For SiO2 (P4_12_12), I searched for the thickness of a film with (001) faces that gives a mean nearest-neighbour distance of 1.5794 Å within 0.0010 Å, using calculations with SevenNet-l3i5 in SevenNet 0.13.0. Only 5.3, 7.1, 8.8 and 10.6 Å could be used as settings in my runs.

The first calculation was at 10.6 Å, and the result was 1.6011 Å. The starting setting was already at the limit of the range, and the value was too high, so only one direction was left to search. The run with 8.8 Å gave 1.5973 Å. That step was in the right direction, though not large enough, so I kept going to 5.3 Å. There I got 1.5796 Å. That is close enough to the target of 1.5794 Å, and the search ended after three runs.